**Finding a wanted formation energy among crystals of space group P3m1 that contain oxygen**

Here we go through 14 crystals of space group P3m1 that contain oxygen, calculating the formation energy of one at a time with LDA in Quantum ESPRESSO, until one reaches -3.678 eV/atom within 0.100 eV/atom.

The table below lists the mean nearest-neighbour distance of each candidate, taken from earlier calculations.

| candidate | mean nearest-neighbour distance (Å) |
|---|---|
| HfTiVO6 | 2.02 |
| GaAgO2 | 1.92 |
| Zn2CdO3 | 1.97 |
| ScInO3 | 2.09 |
| CdCuO2 | 1.98 |
| ZrHfTiO6 | 2.09 |
| HfTiNbO6 | 2.07 |
| CdNiO2 | 1.95 |
| MgZn2O3 | 1.95 |
| LaInO3 | 2.23 |
| Zn2CuO3 | 1.92 |
| LaScO3 | 2.16 |
| HfTiGeO6 | 2.02 |
| MgZnO2 | 1.95 |

The choice is guided by a trend seen in earlier results for crystals of space group P3m1 that contain oxygen: a larger mean nearest-neighbour distance mostly means a lower formation energy. We start with GaAgO2, which gives -1.141 eV/atom. Since the value is too high, we move to LaScO3, which has a larger mean nearest-neighbour distance (2.16 Å). The result is -3.697 eV/atom. This crystal is the one we were looking for.